The target is a mean nearest-neighbour distance of 2.172 Å for HfWO4 (P4/nmm), with a tolerance of 0.002 Å. We vary the biaxial strain in the (001) plane and calculate each setting with r2SCAN in VASP 6.6.1. Only the settings -1, 0, +1 and +2 % can be computed, and the search is restricted to these values.

A first run at 0 % yields 2.148 Å.

The result so far is too low, and stretching a crystal usually moves its atoms apart. On that basis the search continues with +2 %, which returns 2.171 Å.

This is within the tolerance, so the search ends here.